Using PBE in GPAW 26.7.0, we look for the share of I replaced by Cl that brings the lattice parameter b of ZnTl2I4 (P2_1) to 7.92 Å, within 0.04 Å. We treat the settings as a discrete list: 0, 50, 75 and 100 %. A run at any value outside this list is not possible.

We begin at 50 %, which gives 8.03 Å. That is too high, and one run does not show which way to go, so we try 100 %. It gives 7.33 Å. The target lies between the results at 50 % and 100 %, so we run next at 75 %, between the two. It gives 7.93 Å. This is within the tolerance, so the search stops here.

The following table gathers each of these runs in the sequence we performed them.

| share replaced (%) | b (Å) |
|---|---|
| 50 | 8.03 |
| 100 | 7.33 |
| 75 | 7.93 |